This section follows a search for the shear strain between [100] and [001] at which the mean nearest-neighbour distance of Fe7Co5Ni2 (Cmmm) equals 2.422 Å within 0.003 Å, using MEAM in LAMMPS. Runs exist for 0, +2.25, +4.5 and +6.75 % and for no other settings, so the question has to be answered on this grid.

We start at 0 % and obtain 2.465 Å. Since the first run, made at the end of the range, gave a value that was too high, every setting that could lower it lies on the same side. We take +4.5 % next and find 2.421 Å. This meets the target. The setting sought is +4.5 %, with 2.421 Å, found after two runs. An interpolation between the runs suggests that the value would be exactly 2.422 Å at about +4.40 %.